Target volume per atom of HfZn3Ga3 (R-3m): determination of the share of Ga replaced by Al

Target: a volume per atom of 17.706 Å³ for HfZn3Ga3 (R-3m), within 0.010 Å³, set by share of Ga replaced by Al. Runs use HSEsol in the unnamed plane-wave code. Calculations are available only at 0, 33.3, 66.7 and 100 %.

The search begins at 100 %, giving 17.815 Å³. The first run used an extreme setting and gave a value that is too high, which leaves settings on one side only. The next is 66.7 %, giving 17.700 Å³. This meets the target within the tolerance, and no further runs are needed.